# Transverse speed of sound across a set of crystals that contain gallium

Among 14 crystals that contain gallium, a crystal with a transverse speed of sound within 0.070 km/s of 2.259 km/s is sought. Each candidate is calculated in turn with PET-OMAD-S, using UPET.

For each candidate, the mean nearest-neighbour distance from earlier calculations is given in the table.

| candidate | structure | mean nearest-neighbour distance (Å) |
|---|---|---|
| GaCuSeS | Cc | 2.3001 |
| Mg4GaSb | R-3m | 2.7419 |
| Ga3Cu2 | P-3m1 | 2.4689 |
| GaIn5N6 | P31m | 2.0694 |
| Ga8Bi2SbP5 | R3m | 2.4126 |
| GaInO2 | R-3m | 2.0688 |
| Ga4AsPN2 | P-42m | 2.1147 |
| AlGaInP3 | P3m1 | 2.3861 |
| Al2Ga5Sb3As4 | R3m | 2.5043 |
| AlGa3Bi2As2 | Cmm2 | 2.5532 |
| Ga2In2Sb3As | R3m | 2.6433 |
| GaPt6Pb | P4/mmm | 2.7475 |
| ScGaN2 | Cm | 1.9846 |
| Ga2AsP | P-4m2 | 2.3879 |

The choice is guided by earlier results for crystals that contain gallium, in which a larger mean nearest-neighbour distance mostly coincides with a lower transverse speed of sound. We start with GaInO2, which gives 3.305 km/s. This lies above the target. With its larger mean nearest-neighbour distance of 2.4126 Å, Ga8Bi2SbP5 is calculated next and gives 2.248 km/s. The crystal matches the target value 2.259 km/s within the tolerance, which ends the search.